Suppose we need the minimum optical phonon frequency of H4CN2O (P2_12_12) to be 71 cm⁻¹, within 2 cm⁻¹. Calculations with PET-MAD-S 1.6+D3(BJ) in UPET tell us which pressure achieves this. Calculations are available only at the following settings: 0, 0.5, 1 and 2 GPa.

At 0 GPa, the first run gives 95 cm⁻¹. Starting at the limit of the range, the first run gave too high a value. The remaining settings all lie on one side of it. Of these, 1 GPa comes next. Its run gives 59 cm⁻¹. From a linear estimate based on the last two runs, the target should be reached near 0.67 GPa. The closest setting we can use is 0.5 GPa, and it yields 72 cm⁻¹. Since this agrees with 71 cm⁻¹ within the tolerance, the search is complete after three runs.